Choosing the strain along [110] under uniaxial stress that gives TiAl3 (Cu3Au type) a target Fermi velocity

The strain along [110] under uniaxial stress is varied until the Fermi velocity of TiAl3 (Cu3Au type) lies within 0.01 ×10⁵ m/s of 5.34 ×10⁵ m/s. The Fermi velocity is obtained with r2SCAN in VASP. Only the settings -3, -2, -1 and 0 % are available for calculation.

The search starts at 0 %, which gives 5.43 ×10⁵ m/s.

At the starting setting, which lies at one end of the range, the value came out too high. All remaining candidates lie on one side of this setting. Of these, -2 % was run next. Its result is 5.38 ×10⁵ m/s.

The last two runs, joined by a straight line, point to about -3.6 %. The closest available setting, -3 %, gives 5.34 ×10⁵ m/s.

This is within the tolerance. The search is complete.